This section seeks, among 11 sheets that contain antimony, a crystal whose ionisation energy equals 4.63 eV to within 0.04 eV, with each candidate calculated in turn using HSE06@PBE as implemented in GPAW. Before these calculations were carried out, the crystal structures had been relaxed with a different method, PBE.

For each of the candidates, the band gap is known from previous calculations, as summarised in the table that follows.

| candidate | band gap (eV) |
|---|---|
| BiSbSeS2 | 1.12 |
| Bi3SbSe6 | 1.20 |
| Ge2SnSb6Te12 | 1.04 |
| Bi5SbTe9 | 1.30 |
| BSb | 0.60 |
| GeBiSbTe3Se | 1.14 |
| Bi5SbS9 | 1.47 |
| GaSb3Te4Se2 | 0.91 |
| Sb4Se5S | 1.37 |
| GeBiSbTe2Se2 | 1.25 |
| Bi5SbSe9 | 1.26 |

Previous results for sheets that contain antimony suggest a common trend: where the band gap is larger, the ionisation energy is mostly higher as well, and the search draws on this.

The first candidate is Sb4Se5S, and its ionisation energy is calculated to be 5.51 eV. Since this is too high, a crystal with a smaller band gap is taken next: Ge2SnSb6Te12, with a band gap of 1.04 eV, which gives 5.09 eV. Drawing a straight line through the two most recent results places the target near a band gap of 0.68 eV, so BSb, the closest of those left at 0.60 eV, is calculated next and yields 4.64 eV. This is accordingly the crystal that the search set out to find.